The aim is to find, among 11 crystals of three elements, one with a volume per atom of 11.89 Å³ to within 0.60 Å³. Each candidate is calculated in turn with PET-OMAD-S in UPET 0.3.1. The following table gives the known mean atomic mass for all candidates.

```
candidate	structure	mean atomic mass (u)
WPbS4	I4_1/a	87
CsLaSe2	R-3m	107
HfAl3B8	P6/mmm	29
Mg3ZnO4	P3m1	25
GePb5C4	P3m1	116
MgSiP2	Pna2_1	29
ZrSiO	P4/nmm	45
Ga4Sb3N	Amm2	82
Al4AsP3	Cm	34
Nb2SeS	Pmm2	74
Au3BiTe4	C2/m	164
```

For crystals of three elements, earlier results link a higher mean atomic mass to a larger volume per atom in most cases. Candidates are picked with this in mind. First, Al4AsP3: the result is 21.03 Å³. The result exceeds the target. We move to a lower mean atomic mass and take Mg3ZnO4 (25 u), which yields 11.89 Å³. The result is close enough to 11.89 Å³, and this crystal completes the search.